This search goes through 9 crystals of space group P3m1 looking for a volume per atom of 11.321 Å³ within 0.600 Å³. The volume per atom of each candidate comes from a separate r2SCAN calculation in VASP 6.6.1.

To guide the choice, here is the known mean atomic mass of each candidate.

```
candidate    mean atomic mass (u)
W3Mo5N8                     71.46
Mg2Hg4Se3S3                 98.67
Li4SeS3                     25.36
NbWSi3C5                    42.11
CuAgSn2                    102.21
YScBN3                      31.12
AlCdCuO3                    41.82
Hf2WSiC4                    77.12
MgHg7Se2S6                 111.17
```

Previous results for crystals of space group P3m1 show volume per atom mostly increasing with mean atomic mass, so the candidates are chosen with that in mind.

Our first calculation is for CuAgSn2, with a result of 20.815 Å³. The result is above the target. Next is NbWSi3C5, whose mean atomic mass is lower at 42.11 u, and it comes out at 11.573 Å³. Since the value is within the tolerance, this is the crystal the search was meant to find.